## On the biaxial strain in the (001) plane required for a given volume per atom in GaInAsP (Cm)

At which biaxial strain in the (001) plane does the volume per atom of GaInAsP (Cm) reach 23.771 Å³, within 0.030 Å³? This was determined by PBEsol+D3 calculations in SIESTA. Calculations are available only at -2.25, -1.5, -0.75 and 0 %.

At 0 %, the initial calculation yields 23.970 Å³.

The result up to this point is too high. Given that stretching a crystal usually gives it more volume, the setting -1.5 % is taken next, and it gives 23.559 Å³.

According to a straight line through the last two values, the target should be met at roughly -0.73 %. The run at -0.75 %, the nearest setting available, gives 23.766 Å³.

This agrees with the target of 23.771 Å³ within the tolerance, and the search ends after three runs.